Among 13 crystals of space group Cmcm, which one has a mean nearest-neighbour distance equal to 2.7736 Å, to within 0.0400 Å? We answer this by calculating the mean nearest-neighbour distance of candidates in turn, using PET-OMAD-S in UPET 0.3.1.

The table lists the candidates together with their mean atomic masses, which are already known.

```json
[
  {"candidate": "Li2Ga", "mean atomic mass (u)": 27.87},
  {"candidate": "Na3HfF8", "mean atomic mass (u)": 33.29},
  {"candidate": "ZrPt", "mean atomic mass (u)": 143.15},
  {"candidate": "CsCu2Cl3", "mean atomic mass (u)": 61.06},
  {"candidate": "RbCuS2", "mean atomic mass (u)": 53.28},
  {"candidate": "NaMgVO4", "mean atomic mass (u)": 23.18},
  {"candidate": "Ti3Sn", "mean atomic mass (u)": 65.58},
  {"candidate": "CuAgS", "mean atomic mass (u)": 67.83},
  {"candidate": "HfAl", "mean atomic mass (u)": 102.74},
  {"candidate": "ZrNi", "mean atomic mass (u)": 74.96},
  {"candidate": "ScZrBC2", "mean atomic mass (u)": 34.20},
  {"candidate": "TiTa2", "mean atomic mass (u)": 136.59},
  {"candidate": "Pt6Si2Ge", "mean atomic mass (u)": 144.36}
]
```

Earlier results for crystals of space group Cmcm show that those with a higher mean atomic mass mostly have a larger mean nearest-neighbour distance. We use this to guide the choice. The search opens with RbCuS2, which gives 2.4663 Å. To bring the value up, we move to HfAl, whose mean atomic mass of 102.74 u is higher. Its result is 2.7320 Å. Too low, so a higher mean atomic mass is wanted. We take ZrPt (143.15 u), which yields 2.7502 Å. So this is the crystal we were seeking, and no further candidates need be examined.